Calculations with PET-MAD-S 1.6 in UPET 0.3.1 are used to determine the biaxial strain in the (110) plane at which the volume per atom of YInF6 (P4/mmm) comes to 18.82 Å³, within a tolerance of 0.03 Å³. In answering it, we can draw only on calculations at -1.5, -0.75, 0, +0.75 and +1.5 %, the settings at which runs are possible.

The first run, at 0 %, gives 19.13 Å³.

The result up to this point is too high. It is known that stretching a crystal usually gives it more volume, so the setting has to be shifted accordingly, and with -1.5 % the calculation gives 18.82 Å³. This meets the target of 18.82 Å³ within the tolerance, and so the search is finished.